**Finding a target longitudinal speed of sound among crystals of two elements**

This search goes through 11 crystals of two elements to find one with a longitudinal speed of sound of 7.56 km/s within 0.20 km/s. Candidates are calculated one by one using PET-OMat-S in UPET 0.3.1.

Before starting, here is the mean atomic mass of every candidate, taken as known.

| candidate | structure | mean atomic mass (u) |
|---|---|---|
| Si11Sn | P-4m2 | 36 |
| Sc3Zn | Cu3Au type | 50 |
| SiC | I2_12_12_1 | 20 |
| Al5Ni | P2/m | 32 |
| SnS2 | Pa-3 | 61 |
| CoNi2 | P-3m1 | 59 |
| Na9Pb4 | Cmcm | 80 |
| FeRu3 | Cu3Au type | 90 |
| NiRu | P4/mmm | 80 |
| ZrHf3 | P-6m2 | 157 |
| HfBe12 | I4/mmm | 22 |

Earlier results for crystals of two elements show that those with a higher mean atomic mass mostly have a lower longitudinal speed of sound. We use this to guide the choice.

The first candidate is FeRu3, and its longitudinal speed of sound comes out as 6.17 km/s. That is too low, so we move to a crystal with a lower mean atomic mass: SnS2, at 61 u. It gives 4.65 km/s. The result for SnS2 breaks the rule of thumb, a reminder that the mean atomic mass is not the only factor. The search continues. Since the result is too low, the next candidate should have a lower mean atomic mass. We take SiC (20 u) and get 10.46 km/s. Drawing a straight line through the last two points, we expect the target near a mean atomic mass of 40 u. We pick Si11Sn (36 u), the nearest remaining, and get 7.43 km/s. This is the one we were looking for, found after four runs.